The aim here is to find the biaxial strain in the (001) plane that gives PbTe (rock salt) a minimum direct gap of 0.96 eV, within 0.01 eV. I ran the calculations with G0W0@PBEsol in VASP 6.6.1. All structures come from an earlier relaxation with PBEsol, and I used them as they were. Runs can be done at -2, -1, 0, +1 and +2 % and at no other setting.

The search began at 0 %, with a result of 1.05 eV. The value is too high, and one run alone does not show the direction. A second run at +1 % gave 1.08 eV. Following a straight line through the last two runs leads to about -3.0 %. The nearest available setting, -2 %, gave 0.94 eV. The runs at -2 % and 0 % bracket the target. I tried -1 %, in between, and got 1.01 eV. This search ended without a match. -2 % and -1 % are next to each other among the available settings, and their results enclose 0.96 eV, yet both fall outside the tolerance. I record -2 % as the closest, with 0.94 eV. Interpolating linearly between them puts the target at about -1.7 %.